**Tuning the volume per atom of MgGeN2 (P3m1) by strain along [0001] under uniaxial stress**

At which strain along [0001] under uniaxial stress does the volume per atom of MgGeN2 (P3m1) come to 12.370 Å³, within 0.010 Å³? We answer this with calculations using PBE in VASP 6.6.1. The settings available for the runs were -1.6, -0.8, 0, +0.8 and +1.6 %, and no others.

The first run, at 0 %, gives 12.311 Å³.

The value so far is too low. Since stretching a crystal usually gives it more volume, the next setting should lie on the side that corrects this, so we try +1.6 %, which gives 12.440 Å³.

The straight line through the last two points meets the target at roughly +0.73 %. At +0.8 %, the closest available setting, the result is 12.374 Å³.

With this result inside the tolerance, we can stop the search.